**Which biaxial strain in the (100) plane brings the mean nearest-neighbour distance of Ba3In2O6 (I4/mmm) to a set value?**

At which biaxial strain in the (100) plane does the mean nearest-neighbour distance of Ba3In2O6 (I4/mmm) reach 2.2186 Å, within 0.0010 Å? You answer this with PBEsol calculations in the unnamed code. For this task, you pick your runs from -2.4, -1.6, -0.8 and 0 % and from nothing else.

The first run, at −1.6 %, gives 2.2252 Å.

So far the result is too high. We know that stretching a crystal usually moves its atoms apart. This tells us which side to search, and the next run uses −2.4 %, which gives 2.2181 Å.

That meets the target within the tolerance. The search ends here, after two runs.

If you interpolate between the runs, you get about −2.344 % for exactly 2.2186 Å.